Screening crystals of space group R-3m for a target Fermi velocity

Here is how I searched 11 crystals of space group R-3m for a Fermi velocity of 3.97 ×10⁵ m/s, within 0.30 ×10⁵ m/s. The runs used vdW-DF-C09 in SIESTA 5.4.2, one candidate at a time. These are the mean nearest-neighbour distances from earlier calculations, one per candidate.

| candidate | mean nearest-neighbour distance (Å) |
|---|---|
| CaSi2 | 2.64 |
| NbAgP2 | 2.60 |
| PtRh | 2.73 |
| FePt | 2.67 |
| PtIr | 2.74 |
| GaHgSe2 | 2.76 |
| LiVO2 | 2.01 |
| TaAgP2 | 2.60 |
| NiPt | 2.61 |
| CoPtO2 | 1.92 |
| InSb | 3.04 |

For crystals of space group R-3m, earlier results show a clear trend. A larger mean nearest-neighbour distance usually means a higher Fermi velocity. So I picked candidates with that in mind.

LiVO2 came first, with a result of 2.85 ×10⁵ m/s. Too low. Next was NbAgP2, with a larger mean nearest-neighbour distance of 2.60 Å. The result was 3.59 ×10⁵ m/s. The value was too low, so the next candidate needed a larger mean nearest-neighbour distance. CaSi2 has 2.64 Å. Its result was 4.16 ×10⁵ m/s. This one fits, so I stopped here.